# Selection of a crystal by electron affinity from films with (11-20) faces

Which of 9 films with (11-20) faces has an electron affinity of 3.907 eV, within 0.060 eV? We calculated the electron affinity with r2SCAN+D4 in the unnamed code, one candidate at a time. Structural relaxation had been carried out beforehand using PBEsol. The band gap of each candidate, known from earlier calculations, is listed in the following table.

\begin{tabular}{lrrr}
\hline
candidate & crystal structure & film & band gap (eV) \\
\hline
InF3(11-20) & R-3c & 8.1 Å & 3.879 \\
In2AsP(11-20) & R3m & 4.2 Å & 1.917 \\
Na3I2Br(11-20) & P-6m2 & 6.5 Å & 4.228 \\
GaIn3N4(11-20) & R3m & 8.6 Å & 0.685 \\
Zn2Hg3Te4Se(11-20) & R3m & 6.6 Å & 1.427 \\
Al2O3(11-20) & R-3 & 9.6 Å & 4.408 \\
GaInSb2(11-20) & R3m & 8.9 Å & 0.881 \\
ZnHgSeS(11-20) & P3m1 & 10.1 Å & 1.407 \\
Al2GaAs3(11-20) & P3m1 & 10.0 Å & 1.039 \\
\hline
\end{tabular}

Earlier results for films with (11-20) faces show that those with a larger band gap mostly have a smaller electron affinity. This trend was used to guide the choice among the candidates.

The first candidate, ZnHgSeS(11-20), gives an electron affinity of 4.330 eV. With the value above the target, the search moved to In2AsP(11-20), a crystal with a larger band gap (1.917 eV), which gives 3.522 eV. A straight line through the two most recent results meets the target at a band gap near 1.674 eV. The nearest remaining candidate, Zn2Hg3Te4Se(11-20) with 1.427 eV, gives 3.860 eV. This crystal thus satisfies the target of 3.907 eV within the tolerance and is the one sought.